**A target maximum zone-centre phonon frequency without LO shift among crystals of two elements**

Which of 11 crystals of two elements has a maximum zone-centre phonon frequency without LO shift of 358 cm⁻¹, within 20 cm⁻¹? The maximum zone-centre phonon frequency without LO shift is calculated with PBEsol in VASP, one candidate at a time.

The table lists the mean nearest-neighbour distance for each candidate, taken from earlier calculations.

| candidate | mean nearest-neighbour distance (Å) |
|---|---|
| CaYb (Pmmn) | 3.77 |
| Re2Si (I4/mmm) | 2.55 |
| ScSb (rock salt) | 2.90 |
| In2O3 (C2/c) | 2.09 |
| GaSb (I-4m2) | 2.83 |
| Al3In (Cmmm) | 2.97 |
| Cr2In (I4/mmm) | 2.51 |
| Na2O (Pn-3m) | 2.17 |
| CaPt (P2_13) | 2.90 |
| AlF3 (R-3c) | 1.81 |
| MgTe (P6_3mc) | 2.79 |

Earlier results for crystals of two elements link mean nearest-neighbour distance and maximum zone-centre phonon frequency without LO shift: where the mean nearest-neighbour distance is larger, the maximum zone-centre phonon frequency without LO shift is mostly lower. This rule guides the search.

1. The search starts with AlF3, which gives 694 cm⁻¹.
2. That lies above the target. Choosing a larger mean nearest-neighbour distance leads to MgTe, at 2.79 Å, which gives 276 cm⁻¹.
3. Linear estimate from the last two results: a mean nearest-neighbour distance of about 2.60 Å. The closest remaining candidate is Re2Si, at 2.55 Å, giving 345 cm⁻¹.

It is therefore the crystal that was sought, and no further candidates need checking.